The aim is to find, among 11 point defects in crystals that contain phosphorus, one with a defect formation energy of 2.34 eV to within 0.20 eV. I compute the defect formation energy for one candidate at a time using PBEsol in VASP. I start from the outward shift of the neighbours values of the candidates, known from earlier calculations and collected in the following table.

| candidate | crystal structure | defect | mean outward shift of neighbours (Å) |
|---|---|---|---|
| Sr3P2O8 | R-3m | P vacancy, cell of 51 atoms | −0.34 |
| Ga2In2As3P | R3m | Ga vacancy (next to 3 As and 1 P), cell of 31 atoms | −0.20 |
| SrIrP | P2_13 | P vacancy, cell of 23 atoms | −0.61 |
| NiMoP2 | P-3m1 | P-on-Mo antisite, +0.8% biaxial strain in the (0001) plane, cell of 36 atoms | −0.04 |
| In2SbP | R3m | Sb vacancy (site 1 of 2), cell of 31 atoms | −0.44 |
| GaIn3P4 | P3m1 | P vacancy (site 3 of 8), cell of 47 atoms | −0.03 |
| MoP | P6_3/mmc | Mo vacancy (site 1 of 2), cell of 31 atoms | −0.08 |
| Ga3InP4 | R3m | Ga-on-P antisite (site 3 of 4), cell of 32 atoms | 0.07 |
| GaIn2P3 | P3m1 | In-on-Ga antisite, cell of 24 atoms | 0.12 |
| GaBP2 | P3m1 | B-on-P antisite (next to 3 B and 1 Ga), cell of 36 atoms | −0.22 |
| In2BAsP2 | I-4m2 | As-on-B antisite, cell of 30 atoms | 0.43 |

Earlier results for point defects in crystals that contain phosphorus show that those with a larger outward shift of the neighbours mostly have a lower defect formation energy. I use this trend to guide the choice of the next candidate.

The P vacancy in Sr3P2O8 is calculated first and gives 12.99 eV. Too high. A crystal with a larger outward shift of the neighbours comes next, namely the As-on-B antisite in In2BAsP2 at 0.43 Å, which gives −1.07 eV. From a linear estimate based on the last two results, I expect the target near an outward shift of the neighbours of 0.24 Å. The nearest remaining candidate is the In-on-Ga antisite in GaIn2P3, at 0.12 Å, which yields 0.23 eV. With the result below the target, I move to the P vacancy in GaIn3P4, whose outward shift of the neighbours of −0.03 Å is smaller. The calculation gives 3.12 eV. The result exceeds the target. I therefore choose the Ga-on-P antisite in Ga3InP4, whose outward shift of the neighbours is larger at 0.07 Å, and obtain 2.19 eV. The value agrees with 2.34 eV within the tolerance, so this crystal is the answer to the search.